To find which of 12 crystals that contain carbon comes within 9.00 GPa of a bulk modulus of 77.53 GPa, I ran SevenNet-0 in SevenNet for one candidate at a time. The volume per atom for each candidate, from earlier calculations:

| candidate | volume per atom (Å³) |
|---|---|
| Ti3CN2 (P-3m1) | 9.8 |
| AlMo4P2C (P-3m1) | 14.3 |
| Si7Ge4C (Cm) | 19.4 |
| ZrWC (P3m1) | 14.6 |
| Ta5MoC6 (C2/m) | 11.1 |
| HgSnCO (R3m) | 17.0 |
| TaMoC2 (P-3m1) | 11.2 |
| Nb3Mo2C2N3 (Amm2) | 11.0 |
| Hf2Nb2C3 (I4/mmm) | 13.5 |
| TiTaCr2C2 (P4mm) | 11.0 |
| GePb4C3 (Cm) | 21.7 |
| TiMo2CN2 (P-6m2) | 10.3 |

In earlier results for crystals that contain carbon, the bulk modulus was mostly lower where the volume per atom was larger. I took this as the guide for the search.

First candidate: Nb3Mo2C2N3, giving 281.29 GPa. Above the target. Si7Ge4C has a larger volume per atom, 19.4 Å³, and gives 75.74 GPa. This crystal is the one being sought, so the search ends after two runs.